Out of 9 films with (100) faces that contain nitrogen, we want the one with a density of states near the Fermi level of 0.70 states/eV per atom, give or take 0.02 states/eV per atom. Each candidate gets its own r2SCAN run in VASP 6.6.1.

Here is what earlier calculations give for the mean nearest-neighbour distance of each candidate.

\begin{tabular}{lrrr}
\hline
candidate & crystal structure & film & mean nearest-neighbour distance (Å) \\
\hline
Ti3MoN2(100) & Imm2 & 6.2 Å & 2.008 \\
Zr2HfTi3N6(100) & C2/m & 14.0 Å & 2.121 \\
Ti5VN6(100) & C2/m & 6.3 Å & 2.044 \\
ZrHf3Ti2N6(100) & C2/m & 9.4 Å & 2.135 \\
Au4IN(100) & I-4m2 & 14.4 Å & 2.205 \\
ZrHf5N6(100) & C2/m & 6.8 Å & 2.198 \\
La2BiN(100) & P4/nmm & 7.2 Å & 2.586 \\
Ta2W2CN3(100) & Imm2 & 4.4 Å & 2.073 \\
Ti5MoN6(100) & C2/m & 4.5 Å & 2.049 \\
\hline
\end{tabular}

Earlier results for films with (100) faces that contain nitrogen show a pattern. Those with a larger mean nearest-neighbour distance mostly have a lower density of states near the Fermi level. We use that to pick the next candidate.

The first run is La2BiN(100), and it gives 0.26 states/eV per atom.

Below target. Next is ZrHf5N6(100), whose mean nearest-neighbour distance is smaller, at 2.198 Å. We get 0.31 states/eV per atom.

The value is too low, so we move to a smaller mean nearest-neighbour distance. We take Ti3MoN2(100) (2.008 Å) and get 0.71 states/eV per atom.

That matches 0.70 states/eV per atom. This is the one. It took three runs.